The biaxial strain in the (0001) plane at which the mean nearest-neighbour distance of Si9GeC2 (P3m1) attains 2.1657 Å, within 0.0010 Å, was located by means of PBE calculations in VASP. Runs are available at 0, +0.75, +1.5 and +2.25 % and at no other settings.

We began at 0 %, which yielded 2.1590 Å. The next setting, +0.75 %, was selected on physical grounds: the value so far was too low, and stretching a crystal usually moves its atoms apart. This run gave 2.1663 Å. The result is within the tolerance, and no further runs were needed. In total the search took two runs. An interpolation between the runs indicates that 2.1657 Å itself would be obtained at roughly +0.688 %.